# Target density for HfTi2WO8 (C222): search over biaxial strain in the (001) plane

For HfTi2WO8 (C222), the biaxial strain in the (001) plane giving a density of 6.512 g/cm³ within 0.007 g/cm³ is located by calculations with PBEsol in VASP. Runs can be performed at 0, +1, +2 and +3 %, and at no other setting.

Run 1 is made at 0 % and gives 6.564 g/cm³.

It is known that stretching a crystal usually lowers its density. As the value was too high, the search moved to +1 %, and the result was 6.515 g/cm³. This lies within the tolerance of the target value, and the search ends here.